We're searching for the biaxial strain in the (001) plane that gives Ba2TiSnO6 (Pmm2) a minimum direct gap of 1.993 eV, plus or minus 0.030 eV, by running PBE in VASP at several settings. We can only run the calculation at a fixed set of settings, namely -2, -1, 0, +1 and +2 %.

Starting at −1 %, the result is 2.411 eV.

That's over the target, and a single run doesn't show the direction. So we try 0 %, and that gives 2.250 eV.

If we draw a straight line through the last two runs, it reaches the target at about +1.6 %. The nearest setting we can use is +2 %, and that gives 1.936 eV.

The runs at 0 % and +2 % lie on either side of the target. A setting in between, +1 %, gives 2.092 eV.

The search stops with no setting found. The two neighbours +1 % and +2 % bracket the target, 1.993 eV, but both results are outside the tolerance. We report +2 % as the closest, at 1.936 eV, and note that a straight line between the two results reaches the target at about +1.6 %.

To keep track, the table below lists every run so far in the order it was carried out.

| strain (%) | minimum direct gap (eV) |
|---|---|
| −1 | 2.411 |
| 0 | 2.250 |
| 2 | 1.936 |
| 1 | 2.092 |